Which of 12 crystals that contain germanium has an electron–phonon coupling constant of 0.306, within 0.010? The electron–phonon coupling constant is calculated with PBEsol in the unnamed plane-wave code, one candidate at a time.

Before the search, the Drude plasma energy of each candidate is known from previous calculations, as listed below.

```
candidate           Drude plasma energy (eV)
YGe (Cmcm)                               3.8
TaSiGe (I4mm)                            5.7
TiWGe2 (P4mm)                            5.1
Hf2Ge (I4/mcm)                           3.8
WMoSi2Ge2 (Amm2)                         2.4
SrCuAuGe2 (I-4m2)                        5.7
TiWGe4 (P4/mmm)                          4.5
CaNi2Ge2 (I4/mmm)                        5.3
MoGe2 (I4/mmm)                           2.5
NiPtGe (P4/nmm)                          3.5
TaWSi2Ge2 (P4/mmm)                       3.9
TiSiGe (Fdd2)                            5.0
```

The choice of candidate rests on a trend from earlier results for crystals that contain germanium. Those with a higher Drude plasma energy mostly show a larger electron–phonon coupling constant.

1. Starting with Hf2Ge, the electron–phonon coupling constant comes out as 0.272.
2. This is too low, so the next candidate has a higher Drude plasma energy: TiWGe4, at 4.5 eV. It gives 0.300.

That meets the tolerance. The search ends here after two runs.